### A search among films with (001) faces for a given ionisation energy

The search covers 11 films with (001) faces. The goal is an ionisation energy of 5.31 eV, within 0.10 eV. Each candidate is calculated in turn with PBEsol in Quantum ESPRESSO.

Earlier calculations give the mean nearest-neighbour distance for each candidate. They are listed below.

```json
[
  {"candidate": "Sc2SnO5(001)", "crystal structure": "Cmcm", "film": "10.4 Å", "mean nearest-neighbour distance (Å)": 1.9879},
  {"candidate": "MgHf2O5(001)", "crystal structure": "Cmcm", "film": "10.4 Å", "mean nearest-neighbour distance (Å)": 1.9600},
  {"candidate": "SrWO4(001)", "crystal structure": "I4_1/a", "film": "8.9 Å", "mean nearest-neighbour distance (Å)": 1.9142},
  {"candidate": "MgC2(001)", "crystal structure": "I4/mmm", "film": "8.4 Å", "mean nearest-neighbour distance (Å)": 1.5739},
  {"candidate": "ZrTiO4(001)", "crystal structure": "C2/m", "film": "19.4 Å", "mean nearest-neighbour distance (Å)": 1.9002},
  {"candidate": "CsI(001)", "crystal structure": "rock salt", "film": "3.8 Å", "mean nearest-neighbour distance (Å)": 3.8160},
  {"candidate": "Cs2RbBr3(001)", "crystal structure": "–", "film": "10 Å, Cs at the surface", "mean nearest-neighbour distance (Å)": 3.4222},
  {"candidate": "Ta2O5(001)", "crystal structure": "C2/c", "film": "13.4 Å", "mean nearest-neighbour distance (Å)": 1.8797},
  {"candidate": "PbI2(001)", "crystal structure": "rutile", "film": "9.5 Å", "mean nearest-neighbour distance (Å)": 3.0114},
  {"candidate": "Sc2TaNbO8(001)", "crystal structure": "Immm", "film": "6.8 Å", "mean nearest-neighbour distance (Å)": 1.9583},
  {"candidate": "Pb3Se2S(001)", "crystal structure": "Immm", "film": "12.8 Å", "mean nearest-neighbour distance (Å)": 2.8469}
]
```

For films with (001) faces, earlier results link mean nearest-neighbour distance and ionisation energy. A larger mean nearest-neighbour distance usually comes with a lower ionisation energy. The next candidate is chosen on this basis.

First comes Ta2O5(001), with an ionisation energy of 8.44 eV.

The result lies above the target. Next is CsI(001), with a larger mean nearest-neighbour distance of 3.8160 Å. It gives 5.37 eV.

This crystal matches the target. The search ends after two runs.